**Screening of crystals of space group P3m1 for a given formation energy**

Task: find which of 13 crystals of space group P3m1 has a formation energy of −0.5962 eV/atom, within 0.1000 eV/atom. The formation energy is calculated for one candidate at a time with PBEsol in VASP 6.6.1. The mean atomic mass is already known for all candidates and is listed as follows.

| candidate | mean atomic mass (u) |
|---|---|
| Ga3PN2 | 44.69 |
| GaIn3As2N2 | 74.01 |
| Ga3InN4 | 47.50 |
| Y3AlIn2N6 | 50.62 |
| Si3SnO8 | 27.58 |
| CoNiOsSi6 | 52.93 |
| Al2GaBSb4 | 77.69 |
| CaZn5CdFe5 | 63.22 |
| CoNi3GePb | 85.81 |
| MgCd2CuS4 | 55.11 |
| Ga3AlN4 | 36.52 |
| CdPbTeSe | 131.55 |
| LaCeO3 | 65.41 |

Earlier results for crystals of space group P3m1 show that those with a higher mean atomic mass mostly have a higher formation energy. This guides the choice of candidates.

Starting with CdPbTeSe, the calculated formation energy is −0.3180 eV/atom.

Since the result is above target, CoNi3GePb is chosen for its lower mean atomic mass of 85.81 u. It gives 0.0283 eV/atom.

Contrary to the guiding rule, CoNi3GePb is further from the target. Other factors besides mean atomic mass are involved, and the search goes on. Since the result is above target, GaIn3As2N2 is chosen for its lower mean atomic mass of 74.01 u. It gives 0.0217 eV/atom.

Above target. The next candidate, MgCd2CuS4, has a lower mean atomic mass of 55.11 u and returns −0.6444 eV/atom.

MgCd2CuS4 meets the target with −0.6444 eV/atom, after four runs.